Candidates: 13 crystals of space group Cm. Wanted: a longitudinal speed of sound of 4.1 km/s, allowing 0.1 km/s. Each is calculated in turn with PET-OMAD-S in UPET 0.3.1.

Table of mean nearest-neighbour distances for the candidates, taken from earlier calculations:

```
candidate     mean nearest-neighbour distance (Å)
Mg5TeSe3S                                   2.635
GaIn4Sb3AsP                                 2.591
Si4GeSn2PbC4                                2.061
GeSn2Te3Se                                  2.818
AlB2SbAsP                                   2.134
Ga5AsP4                                     2.361
LuScIn2N4                                   2.278
Pd8Ge4Sn3Pb                                 2.566
Cd4TeSe3                                    2.658
ScAl2In3N6                                  1.985
TaSi2Ge2C                                   2.086
ZnAlRe2Mo2                                  2.624
AlGaIn2AsP3                                 2.417
```

Guide for the search: among crystals of space group Cm, the mean nearest-neighbour distance and the longitudinal speed of sound have mostly moved in opposite directions in earlier results, a larger mean nearest-neighbour distance going with a lower longitudinal speed of sound.

First candidate: GeSn2Te3Se, longitudinal speed of sound 3.1 km/s.

Too low, so next a crystal with a smaller mean nearest-neighbour distance: GaIn4Sb3AsP (mean nearest-neighbour distance 2.591 Å), which gives 3.7 km/s.

Linear estimate from the last two results: target near a mean nearest-neighbour distance of 2.440 Å. Closest remaining candidate is AlGaIn2AsP3 (2.417 Å). Result: 5.1 km/s.

A straight line through the last two results puts the target at a mean nearest-neighbour distance of about 2.541 Å. Nearest of those left is Pd8Ge4Sn3Pb, at 2.566 Å, and it gives 4.1 km/s.

This crystal meets the target of 4.1 km/s. Search ended after four runs.